A target ionisation energy in films with (0001) faces

Take 8 films with (0001) faces. We're looking for an ionisation energy of 8.7 eV, to within 0.1 eV. We compute one candidate at a time, with r2SCAN in GPAW.

Here is what earlier calculations give for the band gap of each candidate.

| candidate | crystal structure | film | band gap (eV) |
|---|---|---|---|
| SiSn(0001) | P-6m2 | 13.9 Å, H-capped | 0.55 |
| GaP(0001) | R-3m | 6.4 Å | 2.22 |
| Sn(0001) | P6_3/mmc | 15.1 Å, H-capped | 0.18 |
| SiO2(0001) | P3_221 | 12.7 Å | 4.58 |
| Sn3N4(0001) | P6_3/m | 3.4 Å | 1.55 |
| Te(0001) | P3_121 | 6.0 Å | 0.33 |
| SnO2(0001) | P3_221 | 6.3 Å | 1.90 |
| Na3Sb(0001) | P6_3/mmc | 9.5 Å | 1.05 |

Earlier results on films with (0001) faces tell us something. Band gaps and ionisation energies mostly rise together there. A larger band gap points to a higher ionisation energy. That guides the search.

First candidate: GaP(0001). Result: 5.0 eV.

Too low. So next we want a larger band gap. That's SiO2(0001), at 4.58 eV. It gives 8.7 eV.

That is within the tolerance of the target. So we have found it, after two runs.